# FeHSe2 (Pnnm): choosing the biaxial strain in the (001) plane to obtain a given mean nearest-neighbour distance

Calculations with Quantum ESPRESSO, using PBE, are employed to determine the biaxial strain in the (001) plane at which the mean nearest-neighbour distance of FeHSe2 (Pnnm) equals 1.8894 Å to within 0.0010 Å. Calculations are, however, available only at -2, -1, 0, +1 and +2 %, so the answer must be drawn from these settings alone.

The first run, at 0 %, gives 1.8874 Å. +2 % is the setting taken next. The reasoning is straightforward: the value is at present too low, and stretching a crystal usually moves its atoms apart. At +2 % the calculation gives 1.8991 Å. As the target is bracketed by 0 % and +2 %, the next point is taken at +1 %, within that interval, giving 1.8931 Å. The search ends without success. Settings 0 % and +1 % are adjacent and bracket the target of 1.8894 Å, yet both results fall outside the tolerance. Of these, 0 % comes closest, giving 1.8874 Å, and a straight line between the two results would meet the target at roughly +0.4 %.